It is asked at which strain along [110] under uniaxial stress the transverse strain of WMoN (I4_1md) reaches -0.64 %, within 0.07 %. The question is answered by calculations with PET-MAD-S 1.6 in UPET. The settings open to calculation are restricted to -2, -1, +1 and +2 %.

A value of 0.71 % results from the first run, at -2 %. Because the current result is too high and a crystal that is stretched in one direction usually shrinks across it, the search proceeds to +1 %. The value found there is -0.34 %. A straight line through the last two runs reaches the target at about +1.9 %. The nearest available setting is +2 %, which gives -0.67 %. The deviation from the target of -0.64 % is within the tolerance, so the search stops here, after three runs in all.